**Value of the strain along [001] under uniaxial stress for a chosen density in AlGaO3 (Cm)**

Which strain along [001] under uniaxial stress gives AlGaO3 (Cm) a density of 4.617 g/cm³, within 0.004 g/cm³? Runs with MACE-MPA-0 in MACE settle the question. Calculations are available only at the following settings: -1.5, 0, +1.5 and +3 %.

At 0 %, the first run yields 4.671 g/cm³.

It is known that stretching a crystal usually lowers its density. As the value is too high, the search moves to +1.5 % and obtains 4.643 g/cm³.

A linear estimate from the last two runs points to about +2.9 %. The closest setting available is +3 %, which gives 4.619 g/cm³.

This is within the tolerance, which ends the search after three runs.